### Exercise: the biaxial strain in the (11-20) plane that gives Al2PN (P3m1) a chosen in-plane stress

Exercise: at which biaxial strain in the (11-20) plane does the in-plane stress of Al2PN (P3m1) reach -2.18 GPa, within 0.40 GPa? Calculations with PBE in VASP answer this. Only the settings -2, -1, +1 and +2 % can be used for runs.

Start at -2 %: the result is -4.82 GPa. With the value too low and given that more stretching needs more tensile stress, the search moves to +1 %. Result: 2.03 GPa. A straight line through the last two runs reaches the target at about -0.8 %. The nearest available setting is -1 %, which gives -2.37 GPa. Close enough to -2.18 GPa, within the tolerance. Done.